Searching among films that contain barium for a given minimum direct gap

The question is which of 11 films that contain barium reaches a minimum direct gap of 2.55 eV, within 0.10 eV. We answer it by calculating one candidate after the other with PBEsol in VASP.

We start from values of mean nearest-neighbour distance that were already calculated for every candidate:

```
candidate         crystal structure                    film  mean nearest-neighbour distance (Å)
BaTa2O6(100)                   Pbam                   6.1 Å                               1.9884
BaSnS2(010)                  P2_1/c                   6.0 Å                               2.6711
Ba2PCl(11-20)                  R-3m                   4.6 Å                               2.9458
Ba2TlPCl2(11-20)              P-6m2                   6.7 Å                               2.9591
BaLaHfBiO6(001)                   –  9 Å, Bi at the surface                               2.1601
BaSrTiSnO6(100)                 I-4                   5.7 Å                               2.0183
BaHfS3(11-20)                  P3m1                   8.9 Å                               2.5389
BaTe(110)                 rock salt                  19.7 Å                               3.4199
Ba2TaBiO6(010)                 C2/m                   9.0 Å                               2.1424
BaSrHfTiO6(100)                 I-4                   5.7 Å                               2.0148
BaZnAsF(100)                 P4/nmm                   6.3 Å                               2.4881
```

Earlier results for films that contain barium show that those with a larger mean nearest-neighbour distance mostly have a smaller minimum direct gap. We use this to guide the choice.

The search opens with BaZnAsF(100). Its minimum direct gap is 0.89 eV. The result is below the target. We therefore try BaTa2O6(100), with a smaller mean nearest-neighbour distance of 1.9884 Å, and obtain 3.43 eV. The last two results, joined by a straight line, reach the target at a mean nearest-neighbour distance of roughly 2.1615 Å. BaLaHfBiO6(001), with 2.1601 Å, is the nearest candidate left, and its result is 2.98 eV. With three runs completed, the search has found nothing, and it is worth seeing why it stops. The rule guiding the search, applied to the results so far, calls for a mean nearest-neighbour distance between 2.1601 Å and 2.4881 Å when aiming at 2.55 eV. No untried candidate falls between those values. The closest we came was 2.98 eV, for BaLaHfBiO6(001).